**Tuning the in-plane stress of Si2GeN4 (Imma) by biaxial strain in the (001) plane**

This page records a search for the biaxial strain in the (001) plane that brings the in-plane stress of Si2GeN4 (Imma) to 8.0 GPa (tolerance 0.9 GPa), using PBEsol as implemented in VASP. Calculations are available only at -1.6, -0.8, +0.8 and +1.6 %.

Starting at +0.8 %, the calculation returns 4.1 GPa. So far the value is too low. It is known that more stretching needs more tensile stress. The search therefore continues with +1.6 %, and the result is 7.9 GPa. This value meets the target within the tolerance, and the search is therefore complete.